Among 11 crystals that contain indium, a crystal with a formation energy of 0.444 eV/atom, within 0.090 eV/atom, is sought. Candidates are calculated one after the other with PBEsol in VASP. Earlier calculations provide the mean nearest-neighbour distance of every candidate, as shown below.

| candidate | structure | mean nearest-neighbour distance (Å) |
|---|---|---|
| ScAlGaInN4 | P2/m | 2.13 |
| In4AsN3 | Pm-3m | 2.49 |
| YGaIn2N4 | I-4 | 2.05 |
| Al3In3P2N4 | Cm | 2.06 |
| InCuAgRu | Pmmm | 2.72 |
| KIn2TlC2 | P-6m2 | 2.55 |
| In4BiSb3 | Pmm2 | 2.84 |
| Zr2GaInN4 | Cmmm | 2.24 |
| VInO3 | R-3 | 1.76 |
| InCuSO | R3m | 2.23 |
| LuInO3 | R-3 | 2.15 |

For crystals that contain indium, it is known from earlier results that a larger mean nearest-neighbour distance mostly goes with a higher formation energy. Candidates are chosen with this in mind.

A first calculation was made for InCuSO, giving -0.614 eV/atom. Since the result was too low, KIn2TlC2 was chosen next for its larger mean nearest-neighbour distance of 2.55 Å. A value of 0.847 eV/atom was obtained. Drawing a straight line through the last two results gives a mean nearest-neighbour distance of about 2.46 Å for the target. Among those left, In4AsN3 (2.49 Å) is nearest, and it yielded 0.480 eV/atom. With this result, the crystal sought is identified, and the search is stopped.